We searched for the biaxial strain in the (100) plane at which the density of Sr2TiNbO6 (P4/mmm) equals 5.51 g/cm³ to within 0.02 g/cm³. All runs used PET-OMAD-S as implemented in UPET. The calculations are limited to 0, +1.5, +3 and +4.5 %.

The initial run at +3 % resulted in 5.27 g/cm³.

So far the result is too low. It is known that stretching a crystal usually lowers its density. The search therefore moves to 0 %. There the value is 5.51 g/cm³.

This meets the tolerance. In total, the search required two runs.